## Selecting a crystal by formation energy from a set of crystals that contain vanadium

Which of 10 crystals that contain vanadium has a formation energy of -0.27 eV/atom, to within 0.03 eV/atom? We calculate the formation energy for one candidate at a time, using PBE in GPAW 26.7.0.

We begin with the mean atomic mass, already known for each candidate and collected in the table.

```
candidate         structure  mean atomic mass (u)
ZrHf2V                 Imm2                124.79
VSi3C4                 P3m1                 22.91
SrVO3      cubic perovskite                 37.31
TaVB2                 P-6m2                 63.38
VSi2                 P6_222                 35.70
NbVSiC                  R3m                 45.99
VAlB4                  Pmmm                 20.19
ScVSi2               Pmn2_1                 38.02
TiVSi2                 R-3m                 38.74
VCo2Ge              Heusler                 60.36
```

To guide the choice, we use what earlier results for crystals that contain vanadium show, namely that a higher mean atomic mass usually comes with a higher formation energy. Beginning with SrVO3, we find -2.70 eV/atom. That falls short, so we pick a candidate with a higher mean atomic mass, namely TaVB2 (63.38 u), which yields 0.02 eV/atom. Joining the last two results by a straight line, we expect the target near a mean atomic mass of 60.60 u. The closest remaining candidate is VCo2Ge, at 60.36 u, which yields -0.23 eV/atom. The value lies above the target, so the next candidate should have a lower mean atomic mass. We take NbVSiC, with 45.99 u, and obtain -0.43 eV/atom. We now check whether any candidate remains worth computing. The results collected so far, interpreted through the rule that guided the search, indicate that the wanted crystal has a mean atomic mass between 45.99 u and 60.36 u. Among the untried candidates there is none with a mean atomic mass in that range, so the search for -0.27 eV/atom ends here after four runs. The closest value we reached was -0.23 eV/atom, belonging to VCo2Ge.